Which of 10 crystals of three elements has a formation energy of −1.50 eV/atom, within 0.09 eV/atom? The formation energy is calculated for one candidate at a time with LAK in VASP.

The following values of mean nearest-neighbour distance come from earlier calculations on the candidates.

```
candidate,structure,mean nearest-neighbour distance (Å)
AlGaO3,R3c,1.888
CaNi2Ge2,I4/mmm,2.540
TiTa2Mo3,P4/mmm,2.807
Zn2SeO,P-4m2,2.207
TaHO3,R-3c,1.579
BaPbO3,cubic perovskite,2.356
ZnPbP2,P-4m2,2.487
ScAlN2,P4/mmm,2.170
Al3SbAs2,C222,2.533
CoIr2Sn3,Cmmm,2.695
```

A guide for the search comes from earlier results for crystals of three elements. Within this group, a larger mean nearest-neighbour distance mostly goes with a higher formation energy.

We start with Zn2SeO. Its formation energy comes out as −1.21 eV/atom. The value is too high. We move to a smaller mean nearest-neighbour distance and take ScAlN2 (2.170 Å), which gives −1.52 eV/atom. With this the search is complete. This crystal meets the target of −1.50 eV/atom within the tolerance.